### A search among crystals that contain hafnium for a given formation energy

We look among 8 crystals that contain hafnium for one with a formation energy of -1.78 eV/atom, within 0.08 eV/atom. The formation energy is calculated for one candidate at a time, with PBE in VASP 6.6.1. Earlier calculations provide the following values of mean nearest-neighbour distance.

| candidate | mean nearest-neighbour distance (Å) |
|---|---|
| SrCaHfBiO6 (F-43m) | 2.2547 |
| BaSrHfNbO6 (Pmmm) | 2.2210 |
| HfNb2WSi4 (Pm) | 2.5476 |
| Zr2Hf3CN4 (R3m) | 2.2763 |
| Hf2AsClO2 (P2_1) | 2.2444 |
| ZrHfW2Mo2 (Imm2) | 2.8400 |
| HfWC2 (R-3m) | 2.2288 |
| Hf2CrMoN4 (P4mm) | 2.1358 |

Earlier results for crystals that contain hafnium show that a larger mean nearest-neighbour distance mostly goes with a higher formation energy. This guides the choice.

A first calculation, for HfNb2WSi4, gives -0.45 eV/atom.

Too high, so a crystal with a smaller mean nearest-neighbour distance is tried: SrCaHfBiO6, at 2.2547 Å, which gives -2.41 eV/atom.

A straight line gives about 2.3488 Å for the mean nearest-neighbour distance. Among the remaining crystals, Zr2Hf3CN4 (2.2763 Å) is nearest. The result is -1.63 eV/atom.

The search found no matching crystal. Judging by the results and the guiding rule, the wanted mean nearest-neighbour distance lies between 2.2547 Å and 2.2763 Å. The untried candidates all fall outside these limits. Of the computed crystals, Zr2Hf3CN4 came nearest, at -1.63 eV/atom.